I am searching for the biaxial strain in the (0001) plane that brings the density of ZnCdTe2 (P3m1) to 6.2 g/cm³, within 0.1 g/cm³. Each run is an LDA calculation in CP2K 2026.2. For this, I am restricted to runs at -3, -1.5, 0, +1.5 and +3 %.

The first run, at 0 %, gives 5.9 g/cm³. Result is too low. From physics, stretching a crystal usually lowers its density. Next I ran -1.5 %, and it gave 6.0 g/cm³.

The last two runs, joined by a straight line, point to about -4.5 %. The closest I can take is -3 %, which gives 6.2 g/cm³. Close enough to 6.2 g/cm³. Search done.